The question is which of 11 crystals of three elements reaches a maximum zone-centre phonon frequency without LO shift of 178.4 cm⁻¹ within 20.0 cm⁻¹. Each candidate gets its own PET-OMat-S calculation in UPET. The candidates and their mean atomic masses, which are already known:

```
candidate,structure,mean atomic mass (u)
InB2Sb3,Imm2,83.6
MgAl2O4,Imma,20.3
EuAl2In2,Imm2,87.1
AlIrMo2,P4/mmm,102.8
GaBP2,P-4m2,35.6
Ga2PN,Pmn2_1,46.1
NiPd5Te6,P-3m1,113.0
In2AsP,P3m1,83.9
HfCrC2,P4/mmm,63.6
Zr5SnN6,C2/m,54.9
Hf3Ge3N8,P-6,61.8
```

For crystals of three elements, earlier results suggest that the maximum zone-centre phonon frequency without LO shift is mostly lower when the mean atomic mass is higher. I pick the next candidate with this in mind. I start with Zr5SnN6, which gives 461.1 cm⁻¹. Too high, so I move to a higher mean atomic mass and pick EuAl2In2 (87.1 u). The result is 310.7 cm⁻¹. To bring the value down I go to a higher mean atomic mass: AlIrMo2 at 102.8 u gives 339.5 cm⁻¹. The result for AlIrMo2 moved away from the target, against the rule of thumb, so the mean atomic mass is not all that counts. I continue the search. To bring the value down I go to a higher mean atomic mass: NiPd5Te6 at 113.0 u gives 191.9 cm⁻¹. I stopped here, since this crystal fits the target of 178.4 cm⁻¹.